The aim is to find the pressure at which the change in volume per atom of Sr2Ti2Se3O3 (Cmmm) reaches -4.27 %, within 0.20 %. Calculations with PET-MAD-S 1.6 in UPET are used to answer this. Runs can be performed at 1.5, 3, 4.5 and 6 GPa, and at no settings in between.

A first calculation at 1.5 GPa returns -1.49 %. The opening run sat at one end of the available settings, and the value it produced was too high. The remaining candidates all lie on one side, so 3 GPa comes next. Its result is -2.86 %. A linear estimate from the last two results places the target near 4.5 GPa, so the next run is at 4.5 GPa, the closest available setting. It yields -4.14 %. The value is close enough to the target, and the search ends after three runs.

The table below lists all runs described above, in the order in which they were made.

```
pressure (GPa)  change in volume (%)
1.5                            -1.49
3                              -2.86
4.5                            -4.14
```